## Screening of crystals that contain sodium for band gap

Among 16 crystals that contain sodium, a crystal with a band gap of 4.17 eV within 0.20 eV is sought. The band gap is obtained for one candidate after another from PBEsol calculations in FLEUR. Structural relaxation was carried out in advance with PBE, not with the method used for the values reported here. For all candidates, the mean atomic mass is available in advance, as given in the following table.

| candidate | structure | mean atomic mass (u) |
|---|---|---|
| NaInTe2 | I4/mcm | 98.3 |
| Cs2NaYCl6 | Fm-3m | 59.0 |
| KNaCl2 | P-3m1 | 33.2 |
| NaLi7O4 | P-43m | 11.3 |
| Na3Bi | P6_3/mmc | 69.5 |
| Cs2NaGaF6 | Fm-3m | 47.3 |
| Na2BrCl | P4/mmm | 40.3 |
| NaTl | Fd-3m | 113.7 |
| NaLaAsI | P4/mmm | 90.9 |
| NaNbO3 | R-3 | 32.8 |
| NaZr2BiO6 | Fm-3m | 51.0 |
| CsNaTe | P4/nmm | 94.5 |
| Na3Li3Sb2 | P3m1 | 41.7 |
| Na4AsBr | I4/mmm | 41.1 |
| NaPdPtSb | P3m1 | 111.6 |
| NaNbO3 | Amm2 | 32.8 |

Among crystals that contain sodium, a higher mean atomic mass has in earlier results mostly gone with a smaller band gap. The choice of candidates is guided accordingly.

1. A first calculation, for NaNbO3 (Amm2), gives 2.13 eV.
2. Since the result falls short of the target, the next candidate should have a lower mean atomic mass. This is NaLi7O4 (11.3 u), which gives 4.34 eV.

This is the crystal in question, and no further candidates are examined.